**Candidates with a given minimum direct gap from crystals that contain sulfur**

This section looks for a crystal among 8 crystals that contain sulfur whose minimum direct gap is 1.6 eV, within 0.1 eV. Candidates are calculated one after another with PBE in CP2K. These calculations start from structures that had already been relaxed with PBEsol.

Below, each candidate is shown with its mean atomic mass, which is available in advance.

| candidate | structure | mean atomic mass (u) |
|---|---|---|
| ZnCdSeS | P3m1 | 72.2 |
| Ag8SO3 | P-42m | 78.6 |
| Mg5Cd3S8 | P222 | 44.7 |
| Mg2SeS | Cm | 39.9 |
| ZrHfTi2S8 | Pmm2 | 51.8 |
| Mg4Zn4Se3S5 | R3m | 47.2 |
| Au2BiS3 | P2_1/c | 116.5 |
| Zn2SO | Cm | 44.7 |

For crystals that contain sulfur, earlier results suggest that the minimum direct gap is mostly smaller where the mean atomic mass is higher. Candidates are chosen with this in mind.

The first candidate is Ag8SO3, and its minimum direct gap comes out as 0.2 eV.

The result falls short of the target. Moving to a lower mean atomic mass, the next candidate is Mg2SeS (39.9 u), which gives 2.9 eV.

By a linear estimate from the last two results, the target corresponds to a mean atomic mass of about 58.5 u. Among those left, ZrHfTi2S8 is nearest with 51.8 u. It gives 0.7 eV.

A linear estimate from the last two results gives a mean atomic mass of about 46.9 u. With 47.2 u, Mg4Zn4Se3S5 is the closest of the remaining crystals, and it yields 1.8 eV.

No crystal was found. The search rule, together with the values computed so far, places the wanted mean atomic mass between 47.2 u and 51.8 u. None of the candidates not yet computed lies in this window. For reference, the nearest result was that of Mg4Zn4Se3S5: 1.8 eV.